The aim is a lattice parameter c of 5.394 Å (tolerance 0.005 Å) for SrInAs (P3m1), to be reached by varying the share of Sr replaced by Na. Calculations use PBEsol in GPAW. The accessible settings are restricted to 0, 11.11, 16.67 and 25 %.

A first calculation at 0 % returns 5.492 Å. The opening run at the edge of the range produced a value that is too high. With one side excluded, the search continues at 11.11 %, which yields 5.489 Å.

The step was too small, though correctly directed. The next run, at 25 %, gives 5.395 Å. No further adjustment is required, as this result meets the tolerance.